Volume per atom of FeCu (WC type) as a function of biaxial strain in the (10-10) plane

For FeCu (WC type), which biaxial strain in the (10-10) plane gives a volume per atom of 11.10 Å³, within 0.02 Å³? Each run is a PBEsol calculation in SIESTA. The calculations can be done at -3, -2, -1 and 0 % and at no other setting.

The first run is at 0 %. It gives 11.22 Å³.

Because stretching a crystal usually gives it more volume and the current value is too high, the next setting to try is -2 %. This yields 11.04 Å³.

By a linear estimate the target lies near -1.3 %. The nearest setting available is -1 %. Result: 11.14 Å³.

Neighbouring settings -2 % and -1 % bracket the target 11.10 Å³. Both results miss the tolerance. So no available setting works. The nearest result belongs to -1 %: 11.14 Å³. Interpolating linearly gives about -1.4 %.

Below is every run from the text above, in the order of calculation.

| strain (%) | volume per atom (Å³) |
|---|---|
| 0 | 11.22 |
| -2 | 11.04 |
| -1 | 11.14 |